The task is to find, among 11 crystals that contain aluminium, a crystal whose minimum direct gap is 3.6 eV, within 0.1 eV. Each candidate is calculated in turn with LDA as implemented in CP2K. For each candidate, the mean nearest-neighbour distance from earlier calculations is given in the table below.

```
candidate    structure  mean nearest-neighbour distance (Å)
AlBN2            P-4m2                                1.678
Al5GaP6           P3m1                                2.348
Al2B4P3N3         Amm2                                1.650
AlB3N4           P-43m                                1.624
AlGa2InP4           Cm                                2.364
Al4GaSb3P2         R3m                                2.475
Al5SbAs2P2         R3m                                2.409
YAl2BiO6           R32                                1.964
AlGa2In2As5       Imm2                                2.481
Al2GaB3N6         Amm2                                1.647
AlBAsN             R3m                                1.777
```

In crystals that contain aluminium, as earlier results show, those with a larger mean nearest-neighbour distance mostly have a smaller minimum direct gap. The search is directed accordingly.

The search begins with AlGa2In2As5. Its minimum direct gap is 0.2 eV. The result lies below the target. Moving to a smaller mean nearest-neighbour distance, we calculate AlB3N4 (mean nearest-neighbour distance 1.624 Å) and find 3.6 eV. The search thus ends with this crystal, which meets the target within the tolerance.